I searched for the biaxial strain in the (0001) plane at which the calculated band gap of B2O3 (R-3c) equals 4.487 eV within 0.020 eV. All runs used rev-vdW-DF2 in VASP. Only a fixed set of settings could be run, namely 0, +1, +2 and +3 %.

A first run at 0 % resulted in 4.577 eV. Since the first result, taken at the outermost setting, was too high, only one direction was left to explore. The next run used +2 % and returned 4.369 eV. According to a linear estimate, the target lies at about +0.9 %. The run at +1 %, as close to this as the settings allow, gave 4.475 eV. This is within the tolerance, so the search ended there after three runs.

The runs described above are listed below in the order in which I carried them out.

\begin{tabular}{lr}
\hline
strain (\%) & band gap (eV) \\
\hline
0 & 4.577 \\
2 & 4.369 \\
1 & 4.475 \\
\hline
\end{tabular}